Which of 16 crystals of space group P4/mmm has a bulk modulus of 162.09 GPa, within 8.00 GPa? I calculated the bulk modulus for one candidate at a time, using SevenNet-l3i5 in SevenNet.

Below is the volume per atom of each candidate, taken from earlier calculations.

| candidate | volume per atom (Å³) |
|---|---|
| NbNi2Rh | 13.46 |
| Ag2ClF | 19.08 |
| NbSeF2 | 21.50 |
| LaFeSO2 | 14.76 |
| RbLaZr2S6 | 25.17 |
| BaCaHf2O6 | 14.32 |
| Mg2ZrSnO6 | 13.57 |
| Ba2HfVO6 | 13.96 |
| TaVC2 | 10.39 |
| TlBiSeS | 27.60 |
| Ta2CoRu | 15.10 |
| Sr3Fe2CoO6 | 14.26 |
| Ca3MnO4 | 13.48 |
| Y2TiAlO6 | 11.01 |
| Mg3ZnSe4 | 20.56 |
| SrHfAl2O6 | 10.20 |

Earlier results for crystals of space group P4/mmm show that those with a larger volume per atom mostly have a lower bulk modulus. I used this to choose the candidates.

1. I started with Y2TiAlO6. Its bulk modulus comes out as 203.80 GPa.
2. Since the value is too high, the next choice is Mg2ZrSnO6, whose volume per atom is larger at 13.57 Å³. The result is 158.68 GPa.

This is the crystal in question. The search is finished after two runs.